We search 11 crystals that contain boron for a mean nearest-neighbour distance of 2.3859 Å. The tolerance is 0.0090 Å. Candidates are calculated one after the other with PBEsol in VASP 6.6.1. The mean atomic mass is known for every candidate. It is listed below.

```json
[
  {"candidate": "Ga2B3AsN4", "structure": "Imm2", "mean atomic mass (u)": 30},
  {"candidate": "AlB3P2N2", "structure": "Cm", "mean atomic mass (u)": 19},
  {"candidate": "Al2In2BAs5", "structure": "R3m", "mean atomic mass (u)": 67},
  {"candidate": "B2CS", "structure": "R3m", "mean atomic mass (u)": 16},
  {"candidate": "Al4InBN6", "structure": "P3m1", "mean atomic mass (u)": 26},
  {"candidate": "GaBSbN", "structure": "Pmn2_1", "mean atomic mass (u)": 54},
  {"candidate": "B2AsN", "structure": "R3m", "mean atomic mass (u)": 28},
  {"candidate": "AlB3P2N2", "structure": "Amm2", "mean atomic mass (u)": 19},
  {"candidate": "BP", "structure": "R-3m", "mean atomic mass (u)": 21},
  {"candidate": "GaB3N4", "structure": "P-43m", "mean atomic mass (u)": 20},
  {"candidate": "La2AlBO6", "structure": "P4/mmm", "mean atomic mass (u)": 41}
]
```

Among crystals that contain boron, those with a higher mean atomic mass mostly have a larger mean nearest-neighbour distance, according to earlier results. The search uses this trend.

1. First, GaB3N4: the mean nearest-neighbour distance is 1.6470 Å.
2. Since this is too low, a crystal with a higher mean atomic mass is taken next: Al2In2BAs5, with a mean atomic mass of 67 u, which gives 2.3837 Å.

It meets the target within the tolerance. The search ends after two runs.